### Finding the pressure that gives CdSnO2 (P4mm) a chosen band gap

Using HSE06@PBE in GPAW, we search for the pressure at which the band gap of CdSnO2 (P4mm) comes to 0.92 eV, allowing a deviation of 0.01 eV. We take the crystal structures from relaxations carried out beforehand with r2SCAN+D3(BJ). We can run the calculation only at 0, 0.5, 1 and 2 GPa.

We start the search at 0 GPa, which gives 1.02 eV.

An extreme setting starts the search, and its result exceeds the target. This leaves candidates on one side only. Among them, 1 GPa comes next and gives 0.92 eV. The value falls within the tolerance, which concludes the search.